Which of 10 crystals that contain cadmium has a band gap of 2.56 eV, to within 0.08 eV? The band gap is calculated with GLLB-SC in GPAW 26.7.0, one candidate at a time. It should be borne in mind that the atomic positions and cell shapes come from a prior relaxation with r2SCAN. The table lists the candidates together with their mean atomic masses, which are already known.

```
candidate             mean atomic mass (u)
Mg2Zn2Cd4Te5Se3 (Pm)                 94.00
CdPb3Se4 (C2/m)                     131.24
ZnCdHgTe3 (Imm2)                    126.86
ZnCd3Te4 (P3m1)                     114.13
Mg3ZnCd2Se3S3 (Cm)                   58.02
MgCd2SeS2 (Imm2)                     65.37
ZnCd5S6 (P3m1)                       68.32
ZnCd3HgSe5 (Cm)                      99.81
ZnCd2SeS2 (Imm2)                     72.22
Cd6TeSe5 (Cm)                        99.74
```

Among crystals that contain cadmium, a higher mean atomic mass has mostly gone with a smaller band gap in earlier results, and this guides which candidate to try.

The first candidate is Mg2Zn2Cd4Te5Se3, whose band gap comes out at 1.50 eV. Too low, so a lower mean atomic mass is wanted. We take MgCd2SeS2 (65.37 u), which yields 3.05 eV. A linear estimate from the last two results points to a mean atomic mass of roughly 74.42 u. Among those not yet tried, ZnCd2SeS2 lies nearest with 72.22 u, and we obtain 2.20 eV. A straight line through the last two results puts the target at a mean atomic mass of about 69.32 u. Of the candidates left, ZnCd5S6 (68.32 u) comes nearest, and it gives 2.35 eV. After four runs, the position is as follows. The search rule and the values already obtained place the wanted mean atomic mass between 65.37 u and 68.32 u, yet no remaining candidate lies within those limits. The nearest we came was ZnCd5S6, with 2.35 eV.